Using PBEsol in Quantum ESPRESSO, we calculate the lattice parameter a of Ca2N (R-3m) at several settings of the share of N replaced by C, looking for the one that gives 3.596 Å within 0.003 Å. Runs are available at 0, 8.33, 14.29 and 25 % and at no other settings.

A first calculation at 25 % yields 3.627 Å. The value from the first run, made at the end of the range, is too high. The remaining settings all lie on one side, so 8.33 % comes next. It yields 3.580 Å. The straight line through our last two points crosses the target near 14.0 %. Running at 14.29 %, the closest setting, gives 3.595 Å. That result is close enough to 3.596 Å, and we can stop.